Finding the biaxial strain in the (0001) plane that sets the band gap of Ga2SeS (P-6m2)

This search looks for the biaxial strain in the (0001) plane at which Ga2SeS (P-6m2) has a band gap of 2.41 eV, within 0.02 eV. Each run uses HSE06@PBE in GPAW. The input structures had been relaxed with r2SCAN+rVV10. Runs are available only at -3.6, -2.4, -1.2 and 0 %.

At -1.2 %, the first run gives 2.16 eV.

This is too low. One run does not show which way to go, so a second run is made at -3.6 %. It gives 2.40 eV.

This is within the tolerance of the target, so the search stops.